### Determination of the biaxial strain in the (010) plane at which Ge4SnTe4Se (Cm) attains a specified minimum direct gap

The biaxial strain in the (010) plane at which the minimum direct gap of Ge4SnTe4Se (Cm) reaches 0.80 eV, within 0.01 eV, is sought. It is determined by calculations with HSE06@PBE in GPAW. Structural relaxation was carried out in advance with r2SCAN. Only the settings -2, -1, 0, +1 and +2 % can be used for runs.

At 0 %, a value of 0.70 eV is obtained. As the result is too low and a single run does not indicate the direction, a second calculation is performed at +1 %, yielding 0.75 eV.

The last two runs, joined by a straight line, put the target at roughly +2.0 %. The run is made at +2 %, the nearest available setting, and gives 0.80 eV. With this result inside the tolerance, the search is complete after three runs.